The task is to find the share of K replaced by Rb at which the lattice parameter a of KNbO3 (R3m) reaches 5.74 Å, within 0.01 Å. We answer it with PBEsol calculations in the unnamed code. Calculations are available only at 0, 33.3, 66.7 and 100 %, so the answer has to be chosen from among these settings.

The first run, at 33.3 %, gives 5.68 Å. This is too low, and with a single run it is not clear which way to go, so a second run is made at 100 %. It gives 5.74 Å. That is close enough to the target, and the search is complete after two runs.